Among 13 crystals that contain aluminium, we seek one with a band gap of 0.878 eV (within 0.200 eV). Candidates are calculated singly, with vdW-DF-cx in SIESTA 5.4.2, until one meets this. For each candidate, the mean nearest-neighbour distance is already known from previous calculations. These values are collected below.

| candidate | structure | mean nearest-neighbour distance (Å) |
|---|---|---|
| La2Al6CuAu | P4mm | 2.64 |
| AlCdSbSe | R3m | 2.57 |
| YAlO3 | R-3c | 1.96 |
| AlBSbN | Cm | 1.88 |
| Al5Sb3As2 | R3m | 2.56 |
| Li3Al2GaO6 | C2/m | 1.99 |
| Al3SbAs2 | I-4m2 | 2.53 |
| AlAgPCl | R3m | 2.56 |
| ScAlIn2N4 | Cmmm | 2.20 |
| Al3Au5 | Cmmm | 2.72 |
| Mg7Al | P-6m2 | 3.12 |
| Al8Sb3As5 | Cm | 2.52 |
| Hf2Al3Au | R-3m | 2.78 |

The choice is guided by earlier results for crystals that contain aluminium, in which those with a larger mean nearest-neighbour distance mostly have a smaller band gap.

1. The search begins with La2Al6CuAu, for which the calculation gives 0.000 eV.
2. Since the value falls short of the target, the next candidate should have a smaller mean nearest-neighbour distance. This is Al8Sb3As5, at 2.52 Å, which yields 0.816 eV.

This is the crystal that was sought, so the search stops after two runs.